### Finding a crystal with a given mean nearest-neighbour distance among crystals of two elements

The question is which of 15 crystals of two elements has a mean nearest-neighbour distance of 1.9855 Å, within 0.0300 Å. The mean nearest-neighbour distance is calculated for one candidate at a time, with PBE+D3(BJ) in VASP.

The mean atomic mass of all candidates is already available. It is listed below.

\begin{tabular}{lr}
\hline
candidate & mean atomic mass (u) \\
\hline
Sn5O6 (P2\_1/c) & 62.69 \\
VCl3 (R-3) & 39.32 \\
ScSe (P-3m1) & 61.96 \\
PtPb2 (I4/mmm) & 203.16 \\
CdCl2 (P6\_3mc) & 61.10 \\
InS (P-6m2) & 73.44 \\
Te3Cl2 (P2\_1/c) & 90.74 \\
SnBr4 (I4/mmm) & 87.67 \\
CdSe (NiAs type) & 95.69 \\
SbI4 (Imma) & 125.87 \\
Pt3Te4 (R-3m) & 156.52 \\
InS (NiAs type) & 73.44 \\
MoN (zinc blende) & 54.98 \\
AgP2 (P2\_1/c) & 56.61 \\
YCl3 (C2/m) & 48.81 \\
\hline
\end{tabular}

Earlier results for crystals of two elements help here. In them, mean atomic mass and mean nearest-neighbour distance mostly increase together. The choice of candidate follows from this.

First, Pt3Te4 is calculated. Its mean nearest-neighbour distance is 2.6475 Å. The value is too high. We therefore choose a crystal with a lower mean atomic mass. That crystal is MoN, with 54.98 u. It gives 1.9995 Å. This crystal meets the target within the tolerance. No further candidates are needed.